# Searching crystals that contain carbon for a target mean nearest-neighbour distance

Target: a mean nearest-neighbour distance of 2.018 Å, within 0.010 Å. Candidates: 11 crystals that contain carbon. I calculate them one by one with PBEsol, in ABINIT.

The table gives the known mean atomic mass of every candidate.

```
candidate,mean atomic mass (u)
Si3C (P3m1),24.07
Si5Sn2C (Cmm2),48.73
K2PdC2 (P-3m1),41.73
ZrTi2WC4 (R-3m),52.36
Nb2CN (P-6m2),52.96
Ge2Sn3C (P3m1),85.57
Si3SnC2 (P321),37.83
SiC (NiAs type),20.05
RuWC2 (P3m1),77.23
Nb2AsC (P6_3/mmc),68.19
Ti3Ta2Nb3C4 (P3m1),69.36
```

Previous results for crystals that contain carbon link mean atomic mass and mean nearest-neighbour distance. Those with a higher mean atomic mass mostly have a larger mean nearest-neighbour distance, and I choose on that basis. Starting with Si5Sn2C: 2.199 Å. The result is above the target, so the next pick has a lower mean atomic mass. That is Si3C, with 24.07 u, and it gives 2.019 Å. That matches 2.018 Å, so the search ends here.